Here we search for the biaxial strain in the (001) plane that gives Ge2BiSb3Te8 (Pm) a volume per atom of 30.851 Å³, to within 0.030 Å³. The calculations are done with rev-vdW-DF2, using Quantum ESPRESSO 7.5. We cannot choose any setting we like here. The only ones we can run are -2.4, -1.6, -0.8 and 0 %.

As a starting point we choose 0 %, and the calculation gives 31.498 Å³. The value so far is too high. We know that stretching a crystal usually gives it more volume, so the next setting should lie on the side this points to. We try −1.6 %, which gives 31.045 Å³.

A straight line through the last two runs reaches the target at about −2.29 %. The nearest setting available is −2.4 %, and it gives 30.841 Å³. We have reached 30.851 Å³ within the tolerance, and the search ends here.

Here is a summary of each run in this example, in the same order as they were carried out.

\begin{tabular}{lr}
\hline
strain (\%) & volume per atom (Å³) \\
\hline
0 & 31.498 \\
-1.6 & 31.045 \\
-2.4 & 30.841 \\
\hline
\end{tabular}